### Nb2CN (Imm2): finding the biaxial strain in the (001) plane that gives the wanted volume per atom

Using PBE in Quantum ESPRESSO, I searched for the biaxial strain in the (001) plane at which Nb2CN (Imm2) has a volume per atom of 11.224 Å³, within 0.010 Å³. The available runs are at 0, +0.5, +1 and +1.5 %, and computing at any other setting was not possible.

First try: +1 %, which gives 11.389 Å³. Given that stretching a crystal usually gives it more volume and that the result is too high, +0.5 % is next. That run returned 11.309 Å³.

Based on a straight line through the previous two runs, about -0.03 % should do it. Running at 0 %, the nearest option, gives 11.229 Å³. That is within tolerance of the target, so the search stops here.